A worked search: matching a target formation energy among crystals of space group P1

We want to find, among 15 crystals of space group P1, a crystal with a formation energy of -0.37 eV/atom, allowing 0.03 eV/atom either way. The formation energy is calculated for one candidate after another with rVV10 in the unnamed plane-wave code.

The table below lists the volume per atom of each candidate, taken from earlier calculations.

```
candidate    volume per atom (Å³)
SbTeS2                     28.358
PTeS2                      29.139
Ti3Te4S2                   25.787
Ge2SeS                     23.681
AsTeS2                     28.503
ZnHg2S3                    23.028
Ge4Sn4Te9S3                32.395
Si4Sn4Te9S3                31.954
Zn5HgS6                    19.467
W3Te2S4                    21.544
Ge2SnPbF8                  16.058
SnTeSe                     29.552
W3Te4S2                    24.378
TaMo4Se10                  21.442
Zn2HgS3                    20.545
```

Earlier results tell us something helpful about crystals of space group P1: those with a larger volume per atom mostly have a higher formation energy. We let this guide the search. Starting with Zn5HgS6, we get a formation energy of -0.64 eV/atom. We are below the target, so we go to W3Te2S4, whose volume per atom of 21.544 Å³ is larger. This gives -0.58 eV/atom. If the volume per atom and the result were linked by a straight line, the target would sit at about 28.813 Å³. We choose AsTeS2, whose volume per atom of 28.503 Å³ is closest, and get -0.10 eV/atom. A linear estimate from the last two results suggests a volume per atom of about 24.589 Å³. Among the crystals still left, W3Te4S2 is nearest, at 24.378 Å³. Its result is -0.26 eV/atom. We are above the target, so we go to Ge2SeS, whose volume per atom of 23.681 Å³ is smaller. This gives -0.34 eV/atom. We are now close enough to the target of -0.37 eV/atom, and this crystal is the one we wanted.